**The product of resistivity and mean free path of ScP (rock salt) as a function of pressure, and where it meets the target**

For ScP (rock salt), we look for the pressure that brings the product of resistivity and mean free path to 32.1 ×10⁻¹⁶ Ω m², allowing a tolerance of 0.3 ×10⁻¹⁶ Ω m². Each run is a calculation with PBEsol in the unnamed plane-wave code. We should keep in mind that runs can only be made at the following settings: 0, 4, 8 and 16 GPa.

At 0 GPa, the starting point, the result is 34.7 ×10⁻¹⁶ Ω m². With the first run at one end of the range and its value too high, there is only one direction left to search. 4 GPa comes next and yields 32.1 ×10⁻¹⁶ Ω m². This result is within the tolerance, so the search is finished.